The question considered here is which biaxial strain in the (001) plane gives MnN (I4/mmm) a density of states near the Fermi level of 0.579 states/eV per atom, to within 0.004 states/eV per atom. It is answered with PBEsol+SOC calculations carried out in VASP 6.6.1. Prior to these calculations, all structures were relaxed with PBEsol. The set of settings at which calculations were possible is limited to -1, 0, +1 and +2 %.

The search begins at +1 %, where the value obtained is 0.517 states/eV per atom.
This falls below the target. A second calculation, at +2 %, is needed to determine the direction of change, and it gives 0.496 states/eV per atom.
As the last step led away from the target, the next setting, 0 %, is chosen on the other side. It gives 0.544 states/eV per atom.
On a linear estimate from the last two points, the target should be reached at roughly -1.5 %. At -1 %, the nearest setting available, the calculation gives 0.578 states/eV per atom.
This value meets the target of 0.579 states/eV per atom within the tolerance, so no further runs are required.